Screening crystals that contain barium for Debye temperature

Which of 9 crystals that contain barium has a Debye temperature of 291 K, within 10 K? Candidates are calculated one after another with MACE-MPA-0 in MACE.

The table lists the candidates with their known mean atomic masses.

| candidate | mean atomic mass (u) |
|---|---|
| BaSrCa2Sb2O (I4mm) | 80.66 |
| BaCaTa2O6 (Fm-3m) | 63.53 |
| BaLiBi (P-6m2) | 117.75 |
| Ba2Si3 (Imm2) | 71.78 |
| Ba2NbPbO6 (P4/mmm) | 67.08 |
| BaSrZrRuO6 (F-43m) | 51.32 |
| Ba2TaGaO6 (Fm-3m) | 62.13 |
| Ba2ScNbSe6 (Fm-3m) | 88.63 |
| Ba3Zr2TiO9 (P-3m1) | 52.42 |

For crystals that contain barium, earlier results show that the Debye temperature is mostly lower where the mean atomic mass is higher. This rule guides which candidate comes next.

The search opens with Ba2Si3, whose Debye temperature comes out as 218 K.

With the result too low, Ba2TaGaO6 is chosen for its lower mean atomic mass of 62.13 u. It returns 446 K.

On a straight line through the previous two results, the target falls at a mean atomic mass of about 68.69 u. Next is Ba2NbPbO6 (67.08 u), giving 365 K.

After three runs, the search ends without a match. The guiding rule and the values obtained place the mean atomic mass of the wanted crystal between 67.08 u and 71.78 u, yet no candidate left untried has a value in this interval. Closest was Ba2Si3, with 218 K.